The task is to find, among 11 crystals that contain mercury, a crystal whose minimum direct gap is 0.34 eV, to within 0.04 eV. Each candidate is calculated in turn with revTPSS in VASP. These calculations start from structures that had been relaxed with r2SCAN, not with the method used for the values themselves. The mean atomic mass is already known for every candidate and is listed in the table below.

| candidate | structure | mean atomic mass (u) |
|---|---|---|
| Hg2SiH2O5 | Imm2 | 51.1 |
| Cd2HgTe3 | Imm2 | 134.7 |
| HgP4 | P2_1/c | 64.9 |
| Cd4Hg2Se3S3 | P3m1 | 98.7 |
| MgHgTe2 | R3m | 120.0 |
| Zn4Hg2Te4SeS | C2 | 107.0 |
| Cd4Hg2Te4SeS | C2 | 122.7 |
| Hg2Pb3S5 | C2/m | 118.3 |
| Mg4Hg2Te4SeS | C2 | 93.3 |
| Sc2Hg3Sb4 | P-43m | 131.0 |
| CdHgS2 | Pmn2_1 | 94.3 |

For crystals that contain mercury, a higher mean atomic mass has mostly gone together with a smaller minimum direct gap in earlier results. We use this to decide which candidate to try.

1. Our first choice is Sc2Hg3Sb4, and its minimum direct gap turns out to be 0.61 eV.
2. This is too high, so a crystal with a higher mean atomic mass comes next: Cd2HgTe3, with 134.7 u. It gives 0.35 eV.

This crystal therefore meets the target, and the search stops after two runs.